The maximum zone-centre vibration frequency of HgS (zinc blende) should come to 253 cm⁻¹, within 3 cm⁻¹. The question is which share of S replaced by Se achieves this. Runs with PBEsol in VASP are used to find out. The search is limited to 0, 25, 50, 75 and 100 %. Runs cannot be made at any other setting.

A first calculation at 100 % gives 166 cm⁻¹. Run one sat at the edge of the available settings. It came out too low. The remaining candidates all lie on one side. Next is 50 %. Its value is 254 cm⁻¹.

This lies within the tolerance. The search took two runs. Between the runs, interpolation places exactly 253 cm⁻¹ at roughly 50.6 %.